Runs with PET-OMAD-S in UPET are used to pin down the pressure at which the c-axis thermal expansion coefficient at 300 K of AuSn (NiAs type) equals 12.29 ×10⁻⁶/K, to within 0.60 ×10⁻⁶/K. We can run at 0, 0.5, 1, 1.5 and 2 GPa and at no other settings.

A first calculation at 0 GPa comes out at 23.59 ×10⁻⁶/K.

Value too high on the first run, at the limit of the range. With only one side left to try, 0.5 GPa is the obvious next step. It returns 19.93 ×10⁻⁶/K.

The last two runs, joined by a straight line, point to roughly 1.54 GPa. Running at 1.5 GPa, the nearest available, gives 14.09 ×10⁻⁶/K.

A straight line through the last two runs reaches the target at about 1.81 GPa. The nearest setting available is 2 GPa, which gives 12.36 ×10⁻⁶/K.

That is near enough to 12.29 ×10⁻⁶/K. Search finished after four runs.

Full list of runs, earliest at the top:

```
pressure (GPa)  c-axis thermal expansion coefficient at 300 K (×10⁻⁶/K)
0                                                                 23.59
0.5                                                               19.93
1.5                                                               14.09
2                                                                 12.36
```